To settle which strain along [001] under uniaxial stress yields a band gap of 5.14 eV for Ba2ZrSnO6 (P4/mmm), within 0.02 eV, a series of GLLB-SC calculations was run in GPAW 26.7.0. These calculations started from structures already relaxed with PBEsol. Because runs can only be performed at -3, -2, -1 and 0 %, the question comes down to choosing among these settings.

To begin with, a run at 0 % gives 4.68 eV.

The search began at the edge of the range, where the result turned out too low. That narrowed the options to settings on one side only, and the following run, with −2 %, gives 5.00 eV.

A linear estimate from the last two runs points to roughly −2.9 %, so the next run uses the nearest available setting, −3 %, and yields 5.13 eV.

This result is close enough to the target of 5.14 eV, and the search stops.

Taken together, the calculations described so far appear in the following table in the order in which they were run.

\begin{tabular}{lr}
\hline
strain (\%) & band gap (eV) \\
\hline
0 & 4.68 \\
-2 & 5.00 \\
-3 & 5.13 \\
\hline
\end{tabular}